The aim is to find a crystal among 8 crystals of three elements whose transverse speed of sound is 3.934 km/s, accurate to 0.090 km/s. Candidates are run one at a time with PET-OMAD-S+D3(BJ) in UPET 0.3.1. For every candidate, the mean atomic mass is known in advance and is listed below.

```
candidate,structure,mean atomic mass (u)
GeSn3O8,R-3,46.40
B2AsN,P-4m2,27.64
YAl4N5,I4/m,26.69
Al4AsP3,P-43m,34.47
SiGe5N8,I-4,35.95
TaNb3P4,Cc,72.95
Cd4Se3S,P-43m,89.83
B4AsN3,P-43m,20.02
```

In earlier work on crystals of three elements, the transverse speed of sound has generally been lower where the mean atomic mass is higher, so we pick candidates with that in mind.

For YAl4N5, the first candidate, the calculated transverse speed of sound is 5.762 km/s.

The result is too high. Choosing a higher mean atomic mass, we take GeSn3O8, whose mean atomic mass is 46.40 u, and get 3.892 km/s.

The result meets the target of 3.934 km/s, so this is the crystal we wanted.